Of 11 crystals that contain molybdenum, one with a formation energy of -0.592 eV/atom, within 0.040 eV/atom, is sought. Each candidate is calculated in turn with rev-vdW-DF2 in Quantum ESPRESSO. Values of volume per atom from earlier calculations are as follows.

```
candidate,structure,volume per atom (Å³)
NbMo3Se8,P-6m2,20.815
W3MoTe2Se6,P-6m2,21.858
ReMo3S8,Pmm2,17.805
TaMoSe2S2,P-6m2,19.939
Mo4Te5Se2S,Cm,23.378
HfMo3S8,P-6m2,18.835
ReMoSn2Se8,P3m1,22.903
WMo3Se8,Pmm2,20.589
MoSnTe4,P2/m,28.817
PtMoS4,P2/m,18.579
HfAg2MoF12,Cmmm,15.653
```

Among crystals that contain molybdenum, a larger volume per atom has mostly gone with a higher formation energy in earlier results. The choice of candidate follows this trend.

Run 1, ReMoSn2Se8: -0.161 eV/atom. Too high. Next candidate, smaller in volume per atom: NbMo3Se8 (20.815 Å³), with -0.721 eV/atom. The last two results, joined by a straight line, place the target near a volume per atom of 21.296 Å³. W3MoTe2Se6, with 21.858 Å³, comes nearest and gives -0.428 eV/atom. After three runs, the search ends without a match. The results and the search rule place the required volume per atom between 20.815 Å³ and 21.858 Å³, and none of the untried candidates falls in that range. The nearest value obtained is NbMo3Se8's, -0.721 eV/atom.